From a set of 9 crystals of four elements, a crystal with a mean nearest-neighbour distance of 2.25 Å, within 0.01 Å, is to be found by successive PBE calculations with SIESTA. For every candidate, the mean atomic mass is already available and is listed below.

| candidate | mean atomic mass (u) |
|---|---|
| Ba2TaBiO6 (Fm-3m) | 76 |
| KLiTa2O6 (R32) | 50 |
| Zr7HfC5N3 (Cm) | 57 |
| Ni2PtIrSi2 (P3m1) | 93 |
| LiScBr2N2 (P2_1/c) | 40 |
| HfAlWC (P-6m2) | 100 |
| Sc2TiBiO6 (R3) | 44 |
| Sr2ZrHfO6 (Amm2) | 54 |
| Mg2Be2TeSe3 (R3m) | 54 |

Earlier results for crystals of four elements show that a higher mean atomic mass mostly goes with a larger mean nearest-neighbour distance, and this trend is used to guide the choice of candidates.

For LiScBr2N2, chosen as the starting candidate, the mean nearest-neighbour distance is found to be 2.04 Å.

The value falls short of the target, so a candidate with a higher mean atomic mass is chosen. For Ba2TaBiO6 (76 u), 2.25 Å is obtained.

This result is within the tolerance, so this crystal was identified as the one sought.